The question is at which biaxial strain in the (0001) plane the density of TaGe2 (P6_222) reaches 10.991 g/cm³, within 0.020 g/cm³. Calculations with PBEsol in VASP answer it. Calculations are available only at 0, +0.75, +1.5 and +2.25 %, so the answer must be chosen from these settings.

Starting at +0.75 % gives 11.267 g/cm³.

It is known that stretching a crystal usually lowers its density. The present value is too high, so the search moves to +2.25 % and obtains 10.993 g/cm³.

With this result inside the tolerance, the search stops.